**Screening crystals that contain nickel by mean nearest-neighbour distance**

Among 14 crystals that contain nickel, the aim is to find one with a mean nearest-neighbour distance of 2.72 Å, within 0.01 Å, by calculating the mean nearest-neighbour distance with PBEsol in VASP for one candidate after another.

For every candidate the mean atomic mass is already known, as listed below.

```
candidate            mean atomic mass (u)
InNiAg2Au (R3m)                     117.2
FeNiSi4 (R-3m)                       37.8
AlNiCuRu (P4mm)                      62.6
Fe3NiPt (P4mm)                       84.3
Al6CoNiRu (P3m1)                     42.3
Al4NiCuRhRu (Pmm2)                   54.3
ZrNi2GeN4 (Cm)                       42.2
Fe6CoNi2Pd (P4mm)                    61.8
Fe2Ni (C2/m)                         56.8
FeCoNiPt (Pm)                        92.1
NiCu4Pd7Sn4 (P-43m)                  95.8
HfNiPd2Si4 (Pm)                      70.3
CoNi3GePb (P3m1)                     85.8
Sr2NiMoSe6 (Fm-3m)                   80.4
```

Since earlier results for crystals that contain nickel show a higher mean atomic mass mostly going with a larger mean nearest-neighbour distance, the candidates are chosen accordingly.

First comes Fe2Ni, with a mean nearest-neighbour distance of 2.39 Å. Since the result is too low, the next candidate has a higher mean atomic mass. This is FeCoNiPt, at 92.1 u, and it gives 2.48 Å. With the result below the target, InNiAg2Au is chosen for its higher mean atomic mass of 117.2 u. It gives 2.71 Å. Since this is within the tolerance of the target value, this crystal is the one that was looked for, found after three runs.